Search for the pressure that gives Lu2Si2O7 (C2/m) a target density

At which pressure does Lu2Si2O7 (C2/m) have a density of 6.63 g/cm³? A deviation of up to 0.03 g/cm³ is accepted. The search uses PET-OMat-S calculations run in UPET 0.3.1. Runs are possible only at the following settings: 0, 4, 8, 12 and 16 GPa.

The first run is made at 0 GPa. It gives 6.16 g/cm³. The current value is too low. It is known that pressure raises the density. The next setting is chosen on that basis. The run uses 8 GPa. It gives 6.49 g/cm³.

A straight line through the last two runs reaches the target at about 11.4 GPa. The nearest available setting is 12 GPa. It gives 6.65 g/cm³. This matches the target of 6.63 g/cm³ closely enough. The search ends.